Formation energy of Li3PS4 (I-42m) as a function of share of S replaced by Se

This section determines, by PBE calculations in GPAW 26.7.0, the share of S replaced by Se that brings the formation energy of Li3PS4 (I-42m) to -0.9231 eV/atom within 0.0090 eV/atom. The set of permitted settings is restricted to 0, 25, 50, 75 and 100 %.

At 100 % the calculation yields -0.7679 eV/atom. With 50 %, the next run gives -0.8486 eV/atom. This setting was chosen because the first run, made at the outermost available setting, gave a value above the target, which leaves settings on one side only. From the last two runs a linear estimate gives about 4 %, so the next run is at 0 %, the nearest setting to it. It returns -0.9397 eV/atom. The runs at 0 % and 50 % bracket the target, so 25 %, lying between them, is calculated next and gives -0.8942 eV/atom. No available setting meets the tolerance. The target -0.9231 eV/atom lies between the results for 0 % and 25 %, which are neighbouring settings, but neither result is close enough. The closer of the two is 0 %, with -0.9397 eV/atom. Linear interpolation between the two results reaches the target at about 9 %.